# Tuning the density of TiAlCo2 (P4/mmm) by biaxial strain in the (110) plane

At which biaxial strain in the (110) plane does the density of TiAlCo2 (P4/mmm) come to 6.43 g/cm³, within 0.01 g/cm³? We answer this with calculations using MACE-MPA-0 in MACE 0.3.16. The setup permits runs at 0, +1, +2 and +3 %. No intermediate or further settings enter the calculation.

Starting at +3 %, we find 6.28 g/cm³.

So far the value is too low. We know that stretching a crystal usually lowers its density. The next run therefore uses +1 % and returns 6.43 g/cm³. The run at +1 % yields 6.43 g/cm³, which lies within the tolerance. The search ends after two runs.